We calculate the shear modulus of 12 crystals that contain tungsten one by one with SevenNet-0 in SevenNet 0.13.0 until one reaches 44.76 GPa within 2.00 GPa.

The table shows the formation energy of every candidate, taken from earlier calculations.

```
candidate   structure  formation energy (eV/atom)
Zr2VW3           Cmmm                       −0.01
ZrWN2           P-3m1                       −0.82
HfMnW            Imma                       −0.25
TaNbW2           P2/m                       −0.15
NiPt2W         P4/mmm                       −0.26
HfW3Mo2N6        C2/m                       −0.56
W2Mo4Si3C3       P321                       −0.24
Co3W3Si2Ge        P-6                       −0.32
TaW2Si6          Fmmm                       −0.40
ZrHfW2N4        P-3m1                       −0.85
TiWSi4           Amm2                       −0.43
WSiC2           P-4m2                        0.22
```

For crystals that contain tungsten, earlier results show that the shear modulus mostly falls as the formation energy rises, with a higher formation energy giving a lower shear modulus. This steers the search.

The first candidate is TaW2Si6, and its shear modulus comes out at 64.44 GPa.

To bring the value down, we take TaNbW2, a crystal with a higher formation energy of −0.15 eV/atom. The result is 42.94 GPa.

After two runs, TaNbW2 gives 42.94 GPa and meets the target.